For MgSnO3 (R-3), the task is to find the thickness of a film with (0001) faces at which the minimum direct gap equals 2.747 eV to within 0.020 eV. The runs below are BLYP+D3(BJ) calculations done in SIESTA 5.4.2. The crystal structures were relaxed beforehand with PBE, a different method from the one used for these calculations. You may choose only among 4.8, 9.5, 14.3 and 19 Å, since no other settings can be run.

As a starting point, we take 4.8 Å. The result is 3.087 eV. The first run used a setting at one end of the range, and its value came out too high. Only settings on one side remain, so the next run uses 14.3 Å. It gives 2.811 eV. The direction is right and the step too small. The next run, at 19 Å, gives 2.759 eV. This is within the tolerance, so the search ends after three runs.